### Finding the biaxial strain in the (0001) plane at which GaInTeSe (R3m) reaches a wanted density

Problem: at which biaxial strain in the (0001) plane does the density of GaInTeSe (R3m) reach 5.734 g/cm³, within 0.020 g/cm³? I answer this with PBE+D3(BJ) calculations in VASP 6.6.1. I can only carry out calculations at -3, -1.5, 0, +1.5 and +3 % and at no other setting.

I start at 0 %, which gives 5.494 g/cm³.
The result is too low. I know that stretching a crystal usually lowers its density, so the next setting is -3 %. It gives 5.723 g/cm³.
The result lies within the tolerance, and I end the search.